I looked for a crystal among 11 crystals of space group P-62m whose degree of spin polarisation near the Fermi level is 65 %, allowing 2 % either way, using PBE in GPAW on one candidate at a time. I used structures relaxed with PBEsol as input for these calculations.

The mean atomic mass is already known for every candidate and is listed below.

| candidate | mean atomic mass (u) |
|---|---|
| MnNiP | 48.2 |
| ScV3As5 | 63.6 |
| MnPdSi | 63.1 |
| CoAuAs | 110.3 |
| PdRuSi | 78.5 |
| NbCrPb | 117.4 |
| TaMnSi | 88.0 |
| CrNiAs | 61.9 |
| Li6CoPb2 | 57.2 |
| Li6FePb2 | 56.9 |
| NbMnSi | 58.6 |

Among crystals of space group P-62m, a higher mean atomic mass has mostly gone with a lower degree of spin polarisation near the Fermi level in earlier results, so I let that guide which candidate to try.

The first candidate is Li6CoPb2, and its degree of spin polarisation near the Fermi level comes out as 57 %. The value falls short, so the next candidate is MnNiP, with the lower mean atomic mass of 48.2 u. I get 65 %. I stopped here, since this crystal fits the target of 65 %.